Films with (100) faces that contain selenium: a search by electron affinity

Among 11 films with (100) faces that contain selenium, which one has an electron affinity of 3.93 eV, within 0.04 eV? I find out with HSE06 calculations in VASP, one crystal at a time. For the structures themselves I relied on a prior relaxation with PBE. Here is the band gap of each candidate, as known from previous calculations.

```
candidate         crystal structure                    film  band gap (eV)
MgHg2Te2Se(100)               I-4m2                   6.9 Å          1.522
Pb5Te2Se3(100)                 C2/m                   6.5 Å          0.811
Pb3SeS2(100)                   C2/m                   6.4 Å          0.547
BiSbSe3(100)                   Pnma                  11.6 Å          1.499
Bi2SeO2(100)                 I4/mmm                   7.9 Å          2.203
Sc2GeTe2Se2(100)               Imm2                   8.5 Å          1.122
Pb5Se4S(100)                   Immm                   8.7 Å          1.750
Si3Se2O4(100)                     –  8 Å, Se at the surface          4.606
SnPbSe2(100)                 P4/nmm                   4.3 Å          1.873
SnPb4Te4Se(100)                Imm2                   9.1 Å          1.165
Sn4PbSe5(100)                I4/mmm                   8.6 Å          1.300
```

In earlier results for films with (100) faces that contain selenium, the band gap and the electron affinity mostly move in opposite directions: a larger band gap usually means a smaller electron affinity. I let this guide the search.

I start with Pb5Se4S(100). The calculation gives 3.45 eV. I need a higher value, so I go to a crystal with a smaller band gap. For Sc2GeTe2Se2(100), with 1.122 eV, I get 3.77 eV. A straight line through the last two results puts the target at a band gap of about 0.808 eV. Of the candidates left, Pb5Te2Se3(100) comes nearest (0.811 eV), and it gives 4.11 eV. After three runs, I have not found the crystal I am looking for. The results so far and the rule that guided the search put its band gap between 0.811 eV and 1.122 eV, but none of the candidates I have not yet tried falls in that range. The closest result was for Sc2GeTe2Se2(100), at 3.77 eV.